Calculations with PBE in GPAW are used to find the strain along [100] under uniaxial stress at which the transverse strain of GeC (Pm) comes to 0.12 %, to within 0.02 %. Calculations are available only at -1, -0.5, +0.5 and +1 %.

A first calculation at +1 % yields -0.23 %. The value obtained so far is too low. Since a crystal that is stretched in one direction usually shrinks across it, the next setting is +0.5 %, which gives -0.12 %. The last two results, joined by a straight line, point to about -0.59 %. The nearest available setting is used, at -0.5 %, and gives 0.13 %. With this result inside the tolerance, the search is complete after three runs.